Goal: a volume per atom of 10.014 Å³ (within 0.030 Å³) for Co (fcc), reached by changing the pressure. Calculations were done with PBEsol in VASP. The possible settings were 0, 5, 10 and 20 GPa, and runs were restricted to these.

A first run was made at 0 GPa and gave 10.374 Å³. Because pressure lowers the volume per atom and the last result was too high, the next setting followed directly: 10 GPa. Its run gave 10.000 Å³. This was close enough to 10.014 Å³, which ended the search after two runs.